# Search for the biaxial strain in the (110) plane that gives AlP (zinc blende) a target strain normal to the plane

The question is at which biaxial strain in the (110) plane the strain normal to the plane of AlP (zinc blende) reaches 0.33 %, within 0.06 %. Calculations with r2SCAN in VASP 6.6.1 answer it. Calculations can be performed at -1, -0.5, +0.5 and +1 % and at no other setting.

The search starts at −1 %. The result is 0.63 %. The last result was too high. It follows from physics that a crystal that is stretched in a plane usually gets thinner across it. The search accordingly proceeds to −0.5 %. The run gives 0.30 %. This value is within the tolerance around the target of 0.33 %. The search is complete after two runs.